### TaS2 (CdI2 type): adjusting pressure to reach a set lattice parameter c

Task: find the pressure at which the lattice parameter c of TaS2 (CdI2 type) reaches 5.38 Å, within 0.02 Å. Calculations with LDA in Quantum ESPRESSO 7.5 answer this. At 0, 2, 4 and 8 GPa a run is possible, and at no other setting.

A first calculation at 2 GPa returns 5.58 Å. Because pressure usually shortens the lattice parameters, a value that is too high calls for a move toward 8 GPa. There the result is 5.38 Å. That is within the tolerance of the target, so the search ends.